A search over the biaxial strain in the (0001) plane for a target mean nearest-neighbour distance of CrWMo2N4 (P3m1)

The question is this. At which biaxial strain in the (0001) plane does the mean nearest-neighbour distance of CrWMo2N4 (P3m1) reach 2.1322 Å, within 0.0006 Å? Calculations with MACE-MPA-0 in MACE will answer it. Only the settings -1.5, -1, -0.5 and 0 % can be computed. Values between them are not available.

At 0 %, the starting point, the value is 2.1339 Å. The current value is too high. We recall that stretching a crystal usually moves its atoms apart. This points to -0.5 % as the next setting, and the calculation gives 2.1307 Å. Neither -0.5 % nor 0 % gives a result within the tolerance, although the target of 2.1322 Å lies between them. No other setting lies in between. The closest result is 2.1307 Å, from -0.5 %. A straight line between the two points meets the target near -0.27 %.